Setting the minimum direct gap of KMg4As2P (P4/mmm) by adjustment of pressure

This memo describes a search for the pressure at which KMg4As2P (P4/mmm) has a minimum direct gap of 1.878 eV, with a tolerance of 0.020 eV. The calculations use HSE06 in VASP 6.6.1. Only the following settings can be evaluated: 0, 1, 2, 3 and 4 GPa.

The first run, at 0 GPa, gives 2.010 eV. The opening run was placed at the end of the range and returned a value above the target. This leaves candidate settings on one side only. The run at 1 GPa follows and yields 1.885 eV. The result is close enough to the target, and the search stops after two runs.